## Finding the biaxial strain in the (001) plane that gives Mo4TeSe7 (Pm) the desired band gap

The search described below seeks the biaxial strain in the (001) plane at which Mo4TeSe7 (Pm) has a band gap of 0.57 eV, within 0.03 eV, with every run done with PBE+D3(BJ) in VASP 6.6.1. Runs are available at 0, +1.5, +3 and +4.5 % and at no other settings, which means the setting in question can only be one of these.

The search begins at 0 %, where the result is 0.66 eV. The first run sat at one end of the available settings, and its value came out too high. That left settings on one side only, so the search moved to +3 %, which gave 0.49 eV. A straight line through the last two runs reaches the target at about +1.6 %, so the nearest available setting, +1.5 %, is taken next and gives 0.63 eV. Although 0.57 eV falls between the results of the adjacent settings +1.5 % and +3 %, neither lies within the tolerance, so the search ends without a match. The best available setting is +1.5 %, giving 0.63 eV, and interpolating linearly between the two results gives about +2.1 %.